The task is to find the biaxial strain in the (100) plane that gives SrCuO2 (P4/mmm) a density of 5.941 g/cm³, to within 0.010 g/cm³. The runs use r2SCAN in VASP 6.6.1. Calculations are available only at the following settings: -3.6, -2.4, -1.2 and 0 %.

The first run, at 0 %, gives 5.745 g/cm³. So far the result is too low. It is known that stretching a crystal usually lowers its density. The search therefore continues with −2.4 % and obtains 5.934 g/cm³. The result is close enough to the target of 5.941 g/cm³, and the search stops here.